## Screening crystals of three elements by formation energy

Calculations with revPBE in SIESTA are used, one candidate at a time, to find which of 8 crystals of three elements reaches a formation energy of -2.7925 eV/atom, allowing 0.1000 eV/atom.

For each candidate, the table gives the mean atomic mass, which is known in advance.

| candidate | structure | mean atomic mass (u) |
|---|---|---|
| Ta2NbP3 | P-6 | 91.29 |
| TiSiO4 | C2 | 23.32 |
| WMoO6 | R-3m | 46.97 |
| NaLiS2 | P3m1 | 23.51 |
| WMoN2 | P3m1 | 76.95 |
| SrTiO3 | P6_3/mmc | 36.70 |
| Mg2CdPb | F-43m | 92.05 |
| MgTi2O4 | Cmcm | 26.29 |

Within crystals of three elements, previous results suggest that a higher mean atomic mass usually comes with a higher formation energy, so the mean atomic mass serves as a guide. The first candidate is WMoN2, with a calculated formation energy of -0.2000 eV/atom. Since the result lies above the target, the next candidate should have a lower mean atomic mass. The crystal TiSiO4, with 23.32 u, gives -2.7816 eV/atom. The answer is therefore TiSiO4, with -2.7816 eV/atom, found in two runs.